## Finding a suitable effective hole mass among crystals of 5 elements

The task is to find which of 12 crystals of 5 elements has an effective hole mass of 0.535 mₑ, within 0.070 mₑ. We shall calculate the effective hole mass with PBE in VASP 6.6.1, taking one candidate after another. Before we begin, it helps to look at the minimum direct gap of each candidate, known from earlier calculations.

| candidate | structure | minimum direct gap (eV) |
|---|---|---|
| BaSrHfPbO6 | F-43m | 2.122 |
| Al3GaSbAs2P | Amm2 | 0.651 |
| Zr2PdPtSiGe | Pmm2 | 0.915 |
| KLaZrHfO6 | I-4 | 3.814 |
| RbZn2BBr2O3 | R32 | 3.825 |
| NaLaZrHfO6 | I-4 | 3.892 |
| HfTiSi2N4O2 | P1 | 2.473 |
| Zn2CdSnTe2Se2 | Cmm2 | 1.146 |
| Cs2CdFeGe6N6 | Fm-3m | 1.608 |
| Mg4Hf2SiSnN8 | P1 | 2.656 |
| ScAlInBiO6 | R3 | 3.253 |
| MgZnCd2Se2S2 | Fmm2 | 1.256 |

Among crystals of 5 elements, a larger minimum direct gap has mostly gone with a larger effective hole mass in earlier results, and this helps us decide what to try next.

We start with BaSrHfPbO6, whose effective hole mass comes out as 1.255 mₑ.

Since the value is too high, we look for a smaller minimum direct gap. Zr2PdPtSiGe has 0.915 eV, and its result is 0.488 mₑ.

That falls within the tolerance, so the search among the crystals is complete.